### Tuning the mean nearest-neighbour distance of CdSnO2 (P4mm) by pressure

Objective: find the pressure at which the mean nearest-neighbour distance of CdSnO2 (P4mm) reaches 2.1777 Å within 0.0009 Å. Each run is an r2SCAN+D3(BJ) calculation in VASP. Runs are available only at the following settings: 0, 0.5, 1 and 2 GPa.

First run: setting 0 GPa, result 2.1855 Å. Because pressure usually brings the atoms closer together, and the value obtained so far is too high, the search moves to 1 GPa. This run gives 2.1798 Å. The last step went in the right direction but not far enough. The next run is at 2 GPa, further on, and gives 2.1752 Å. The search ends without a setting that satisfies the tolerance. Adjacent settings 1 GPa and 2 GPa bracket the target of 2.1777 Å, but both miss it by more than the tolerance. 1 GPa comes closest, with 2.1798 Å. By linear interpolation, the target would be reached at about 1.46 GPa.